Here we search among 12 crystals of space group Fm-3m for a crystal with a Fermi velocity of 5.2 ×10⁵ m/s, give or take 0.4 ×10⁵ m/s. Each candidate is calculated separately with PBEsol in GPAW. For each candidate we also know the volume per atom from previous calculations. These values are collected in the following table.

| candidate | volume per atom (Å³) |
|---|---|
| W3Mo | 15.597 |
| GaNi3 | 11.075 |
| AlAg3 | 16.290 |
| TaFe3 | 12.429 |
| TaNb3 | 17.527 |
| Li3In | 17.870 |
| Ru3Si | 13.240 |
| Cs3Rb | 101.350 |
| Li3Au | 15.295 |
| Na3Au | 23.707 |
| Au3Ge | 17.544 |
| Cr3Si | 11.278 |

Earlier work on crystals of space group Fm-3m shows a trend that helps here, since a larger volume per atom tends to come with a higher Fermi velocity. Following this trend, we can pick the next candidate more sensibly. Our first choice is Au3Ge. Its Fermi velocity turns out to be 11.7 ×10⁵ m/s. This is too high, so we next try a crystal with a smaller volume per atom: GaNi3, whose volume per atom is 11.075 Å³. It gives 3.0 ×10⁵ m/s. A linear estimate from the last two results gives a volume per atom of about 12.711 Å³. The closest remaining candidate is TaFe3, at 12.429 Å³. The result is 3.3 ×10⁵ m/s. That falls short of the target, so we move to a larger volume per atom and calculate TaNb3 (17.527 Å³). The result is 5.4 ×10⁵ m/s. That is close enough to 5.2 ×10⁵ m/s, which makes this crystal the one we wanted. We needed four runs to find it.